# Target Young's modulus among crystals that contain cadmium

Among 13 crystals that contain cadmium, we search for one with a Young's modulus of 64 GPa, within 2 GPa. Candidates are calculated one at a time with Stillinger-Weber in LAMMPS. Earlier calculations provide the mean nearest-neighbour distances below for the candidates.

```
candidate,structure,mean nearest-neighbour distance (Å)
Cd2TeSe,P3m1,2.668
Cd3HgTe3S,Pmm2,2.669
Cd4Hg2Se5S,P3m1,2.598
Zn5CdTe2S4,Cm,2.429
Cd4Te2SeS,P-42m,2.633
ZnCdHg2Te4,I-42m,2.712
CdZnS2,P3m1,2.385
Zn8Cd2Te5Se4S,Pm,2.505
Cd2SeS,Cm,2.552
ZnCd3SeS3,R3m,2.457
Zn3Cd3Te4S2,Pm,2.549
Cd2SeS,R3m,2.550
Zn3Cd2HgTe3Se3,P31m,2.595
```

The choice is guided by earlier results for crystals that contain cadmium: where the mean nearest-neighbour distance is larger, the Young's modulus is mostly lower.

The search begins with Zn5CdTe2S4, at 88 GPa.

The result is too high. Next is Cd2SeS (Cm), whose mean nearest-neighbour distance is larger (2.552 Å), giving 89 GPa.

Cd2SeS (Cm) takes the result further from the target, contrary to expectation from its mean nearest-neighbour distance. Other factors matter, and the search continues. To lower the result, ZnCdHg2Te4 is chosen for its larger mean nearest-neighbour distance of 2.712 Å. It gives 46 GPa.

By a straight line through the two latest results, the target lies near a mean nearest-neighbour distance of 2.645 Å. Cd4Te2SeS, at 2.633 Å, is nearest and gives 65 GPa.

This lies within tolerance, so this crystal is the one sought.